The density of states near the Fermi level of crystals that contain sulfur and the search for a match

Calculations with WC, run in SIESTA, are used here to find which of 13 crystals that contain sulfur has a density of states near the Fermi level of 0.451 states/eV per atom, within a tolerance of 0.010 states/eV per atom, testing one candidate at a time.

Earlier calculations already provide the mean nearest-neighbour distance of each candidate, as listed below.

<table>
<tr><th>candidate</th><th>mean nearest-neighbour distance (Å)</th></tr>
<tr><td>Cu2AuAsS4 (P-42m)</td><td>2.31</td></tr>
<tr><td>Nb2S5 (I4/mmm)</td><td>2.32</td></tr>
<tr><td>Cd3Te2S (P-3m1)</td><td>2.88</td></tr>
<tr><td>RuS2 (rutile)</td><td>2.31</td></tr>
<tr><td>LuS (rock salt)</td><td>2.66</td></tr>
<tr><td>Hg2SeS (R-3m)</td><td>2.77</td></tr>
<tr><td>TiS (NiAs type)</td><td>2.46</td></tr>
<tr><td>BaNiS2 (P4/nmm)</td><td>2.49</td></tr>
<tr><td>Ni6SbS2 (I4mm)</td><td>2.28</td></tr>
<tr><td>CdCuS2 (C2/m)</td><td>2.38</td></tr>
<tr><td>Ga2TeS (P4/mmm)</td><td>2.79</td></tr>
<tr><td>MgCuS2 (C2/m)</td><td>2.38</td></tr>
<tr><td>MgHg2Se2S (P3m1)</td><td>2.74</td></tr>
</table>

Earlier results for crystals that contain sulfur show that those with a larger mean nearest-neighbour distance mostly have a lower density of states near the Fermi level. This trend guides the choice among the candidates.

1. First in line is MgCuS2, with a result of 0.424 states/eV per atom.
2. Too low, so we move to a smaller mean nearest-neighbour distance. The choice is Nb2S5, whose mean nearest-neighbour distance is 2.32 Å, and its result is 0.455 states/eV per atom.

With this, the target of 0.451 states/eV per atom is met within the tolerance, and the search among the crystals is over.